Among 14 crystals that contain potassium, one with a band gap of 1.323 eV, within 0.100 eV, is sought. Candidates are calculated one at a time with PBEsol in CP2K. The crystal structures had been relaxed beforehand with PBE. The candidates and their known mean atomic mass are these:

| candidate | structure | mean atomic mass (u) |
|---|---|---|
| KLiTaNbO6 | R3 | 41.59 |
| KCO2 | Pbam | 20.78 |
| K4TaBiSb2O12 | I4/mmm | 49.09 |
| K2NaAlAsP | Ima2 | 39.01 |
| KSn4P3O12 | R3c | 39.94 |
| K2TaNbO6 | Pmm2 | 44.80 |
| KZn4BiO3 | P-6m2 | 61.96 |
| KCuMoN2 | P-4m2 | 45.32 |
| KCuTeN2 | P-4m2 | 51.65 |
| KAlMo2O8 | P-3m1 | 32.16 |
| KCuWN2 | P-4m2 | 62.90 |
| KZn4AsO3 | P-6m2 | 47.06 |
| KZn2Ga2 | P4/nmm | 61.86 |
| KNbS3 | R3m | 45.64 |

In crystals that contain potassium, as earlier results show, the band gap mostly falls as the mean atomic mass rises, being smaller where the mean atomic mass is higher, and the choice follows this. First, K2TaNbO6 is calculated, giving 1.697 eV. Since the result lies above the target, the next candidate should have a higher mean atomic mass. The choice is KZn4AsO3 (47.06 u), giving 0.000 eV. Since the result is too low, KCuMoN2 is taken next, with its lower mean atomic mass of 45.32 u. It gives 0.000 eV. The results so far, together with the rule that guided the search, place the mean atomic mass of the wanted crystal between 44.80 u and 45.32 u, yet no untried candidate falls in that interval. The closest result, 1.697 eV, belongs to K2TaNbO6, and the search ends here after three runs.